Tuning the density of Na3AsS4 (P-42_1c) by biaxial strain in the (100) plane

Target: density of 2.40 g/cm³ for Na3AsS4 (P-42_1c), within 0.01 g/cm³. Setting to vary: biaxial strain in the (100) plane. Calculations with MACE-MPA-0 in MACE. Settings are limited to -2.4, -1.2, 0, +1.2 and +2.4 %. Other values cannot be run.

Initial setting −1.2 %. Got 2.54 g/cm³.

So far the value is too high. We know that stretching a crystal usually lowers its density. That points to 0 %, which gives 2.49 g/cm³.

By a straight line through the last two points, the target lies at about +2.2 %. The run at +2.4 %, the closest setting available, gives 2.40 g/cm³.

This meets the target of 2.40 g/cm³. Done after three runs.

Table of runs, in order:

```json
[
  {"strain (%)": -1.2, "density (g/cm³)": 2.54},
  {"strain (%)": 0, "density (g/cm³)": 2.49},
  {"strain (%)": 2.4, "density (g/cm³)": 2.40}
]
```